Finding the pressure that gives GeO2 (rutile) a set band gap

The band gap of GeO2 (rutile) depends on the pressure. We look for the setting that gives 1.640 eV, within 0.020 eV. Each run uses PBEsol in Quantum ESPRESSO. The runs exist for 0, 1.5, 3 and 6 GPa, and for no other settings.

We start at 0 GPa. The result is 1.574 eV. With the first run placed at the extreme end of the range and its result too low, the search could only move in one direction. 1.5 GPa was therefore tried next, giving 1.650 eV.

The result is within the tolerance, so no further run is needed. Interpolation between the runs puts exactly 1.640 eV at about 1.30 GPa.